Adjusting the thickness of a film with (11-20) faces to reach a target electron affinity in GaAlN2 (R3m)

Using PBE+D4 in CP2K, I searched for the thickness of a film with (11-20) faces at which the electron affinity of GaAlN2 (R3m) equals 3.903 eV, within a tolerance of 0.020 eV. The calculations used crystal structures that had previously been relaxed with PBEsol. Runs are possible only at the following settings: 4.7, 6.3, 7.8 and 9.4 Å.

A first run at 7.8 Å gave a value of 3.649 eV. This value is too low. As one run does not show which way to go, I tried 6.3 Å next, which gave 3.672 eV. The value moved toward the target without reaching it. Continuing in the same direction, the run at 4.7 Å gave 3.905 eV. With this result the target is met within the tolerance, after three runs.

I have collected all of these runs in the following table, in chronological order.

| thickness (Å) | electron affinity (eV) |
|---|---|
| 7.8 | 3.649 |
| 6.3 | 3.672 |
| 4.7 | 3.905 |